Protocol: the biaxial strain in the (110) plane needed for a target mean nearest-neighbour distance of CrWO4 (P-42_1m)

At which biaxial strain in the (110) plane does the mean nearest-neighbour distance of CrWO4 (P-42_1m) come to 1.925 Å, within 0.002 Å? I settle this with PBEsol calculations in Quantum ESPRESSO 7.5. My calculations are restricted to the settings -1.5, 0, +1.5 and +3 %, so I cannot evaluate any value in between.

I begin with a run at 0 % and obtain 1.916 Å.

The result so far is too low. Since stretching a crystal usually moves its atoms apart, I move to +1.5 %, which gives 1.926 Å.

This is within the tolerance, so I stop here.